The question is at which biaxial strain in the (111) plane the strain normal to the plane of Si (diamond) reaches -0.4 %, within 0.1 %. I approached it with modified Tersoff calculations in LAMMPS 22 Jul 2025. It should be said that the calculations are restricted to -2, -1, +1 and +2 %.

At -2 %, the calculation gives 1.0 %.

Because a crystal that is stretched in a plane usually gets thinner across it, and the current value is too high, the appropriate next step is +1 %. The run there gives -0.4 %. With the result inside the tolerance, the search stops at this point.